The goal is an ionisation energy of 5.02 eV for PbSe (single layer), within 0.03 eV. The setting varied is the biaxial strain in its plane. Calculations use HSEsol in VASP. The calculations start from structures that had already been relaxed with PBE. Runs are possible only at the following settings: -1.2, 0, +1.2 and +2.4 %.

Run one uses 0 %. It yields 4.96 eV.

The value is too low. One run is not enough to know which way to go. A second run at −1.2 % provides this. It gives 4.81 eV.

The direction was wrong. A run at +1.2 %, on the opposite side, follows. The result is 5.10 eV.

The results for the neighbouring settings 0 % and +1.2 % enclose the target of 5.02 eV. Both lie outside the tolerance. The workflow reports 0 % as the closest, with 4.96 eV. A straight line through the two results crosses the target at about +0.5 %.

The following table summarizes every run. Rows follow the order in which the runs were made.

| strain (%) | ionisation energy (eV) |
|---|---|
| 0 | 4.96 |
| −1.2 | 4.81 |
| 1.2 | 5.10 |